Which of 9 crystals of space group R3m that contain phosphorus has a Debye temperature of 234 K, within 8 K? I calculate the Debye temperature with PET-MAD-S 1.6 in UPET 0.3.1, one candidate at a time.

The mean atomic mass of all candidates is known beforehand. It is given in the following table.

```
candidate,mean atomic mass (u)
MgSnAsP,62.2
Al5B2As5P2,42.4
Cu3AgGe4P4S4,52.6
In5As4P,90.5
Al5As4P,46.6
Al5As3P2,42.2
GaAuAsP,93.1
GaIn3Sb3P,101.3
Ga5As4P,67.9
```

For crystals of space group R3m that contain phosphorus, earlier results link a higher mean atomic mass to a lower value of Debye temperature in most cases. I pick candidates with this in mind.

For Al5As4P, the first candidate, the Debye temperature comes out as 405 K. Above the target. A crystal with a higher mean atomic mass comes next, GaAuAsP with 93.1 u, giving 230 K. This meets the target: GaAuAsP has 230 K, found in two runs.